## Finding the strain along [001] under uniaxial stress at which AlGa5As3P3 (Pmm2) reaches a target transverse strain

We want the strain along [001] under uniaxial stress at which AlGa5As3P3 (Pmm2) has a transverse strain of -0.345 %. A tolerance of 0.060 % is allowed. The runs use PET-OMat-S in UPET. Runs are possible only at -2, -1, +1 and +2 %.

Starting at -1 % gives 0.312 %. We try +2 % next, because the value is too high and a crystal that is stretched in one direction usually shrinks across it. The run gives -0.594 %. A straight line through the last two runs reaches the target at about +1.2 %. The nearest available setting is +1 %. It gives -0.306 %. This meets the target of -0.345 %. The search took three runs.

Below are all the runs from above. They appear in the order in which they were made.

| strain (%) | transverse strain (%) |
|---|---|
| -1 | 0.312 |
| 2 | -0.594 |
| 1 | -0.306 |